### Screening crystals of space group Pmm2 that contain nitrogen by longitudinal speed of sound

Which of 12 crystals of space group Pmm2 that contain nitrogen has a longitudinal speed of sound of 6.66 km/s, within 0.10 km/s? The longitudinal speed of sound was calculated with PBEsol in VASP 6.6.1, one candidate at a time. Earlier calculations give the following values of mean nearest-neighbour distance for the candidates.

\begin{tabular}{lr}
\hline
candidate & mean nearest-neighbour distance (Å) \\
\hline
Al4As3N & 2.18 \\
TaVN2 & 2.12 \\
WMoN2 & 2.16 \\
YScIn2N4 & 2.29 \\
CrMoN2 & 2.08 \\
TiWN2 & 2.14 \\
TaNb2VN4 & 2.16 \\
Ta2WMoN4 & 2.19 \\
VMoN2 & 2.09 \\
In4SbP2N & 2.39 \\
Al2GaBN4 & 1.80 \\
VWN2 & 2.11 \\
\hline
\end{tabular}

The choice is guided by earlier results for crystals of space group Pmm2 that contain nitrogen. In these, crystals with a larger mean nearest-neighbour distance mostly have a lower longitudinal speed of sound.

First in line is VWN2. Its longitudinal speed of sound is 7.75 km/s. Since the value is too high, the next candidate should have a larger mean nearest-neighbour distance. That is Ta2WMoN4, at 2.19 Å, and it yields 6.69 km/s. This crystal meets the target of 6.66 km/s and is the one we wanted. The search took two runs.